Calculations in VASP with PBE+D3(BJ) are used here. They should find the biaxial strain in the (0001) plane at which W2Mo2Se5S3 (P3m1) reaches an effective electron mass of 0.567 mₑ, within 0.008 mₑ. Each run must use one of the listed settings. These are -1.5, -0.75, 0, +0.75 and +1.5 %.

Run one is at 0 %. It yields 0.543 mₑ. Too low, then. With one run, the direction is not yet clear. We try −0.75 % next and get 0.514 mₑ. The linear estimate from the last two runs is +0.62 %. Nearest to that is +0.75 %, which gives 0.582 mₑ. No setting meets the tolerance. The target of 0.567 mₑ lies between the results for 0 % and +0.75 %, which are neighbours. Neither is close enough. The closest is +0.75 %, with 0.582 mₑ. A straight line between the two results reaches the target at about +0.46 %.